The aim was to find the biaxial strain in the (100) plane that brings the strain normal to the plane of Al6FeMo (C2/m) to -1.438 %, within 0.100 %. The calculations used MACE-MPA-0 in MACE. Runs can be performed at -2.4, -1.2, +1.2 and +2.4 %, and at no other setting.

The first run, at -2.4 %, gave 1.248 %.

So far the result is too high. It is known that a crystal that is stretched in a plane usually gets thinner across it. The search therefore moves to +1.2 %. There the value is -0.673 %.

From the last two runs, a linear estimate puts the target at about +2.6 %. The run at the nearest setting, +2.4 %, yielded -1.393 %.

This lies within the tolerance of the target value. No further runs are needed.

The table below lists all runs described above in the order in which they were performed.

\begin{tabular}{lr}
\hline
strain (\%) & normal strain (\%) \\
\hline
-2.4 & 1.248 \\
1.2 & -0.673 \\
2.4 & -1.393 \\
\hline
\end{tabular}